### Finding the share of Ge replaced by Sn that gives Si3Ge3N8 (Cc) a target density

The question is which share of Ge replaced by Sn brings the density of Si3Ge3N8 (Cc) to 4.852 g/cm³ within 0.010 g/cm³. I calculate this with PBEsol in VASP. I could only run the calculations at 0, 33.3, 66.7, 83.3 and 100 %.

Starting at 83.3 %, I get 4.823 g/cm³. Too low so far. Since a single run does not fix the direction, I run at 100 % as well and get 4.898 g/cm³. None of the available settings gives a result within the tolerance. The target of 4.852 g/cm³ sits between the values for 83.3 % and 100 %, which are neighbours. Of the two, 83.3 % is closer, at 4.823 g/cm³. Drawing a straight line between them, I estimate the target at about 90 %.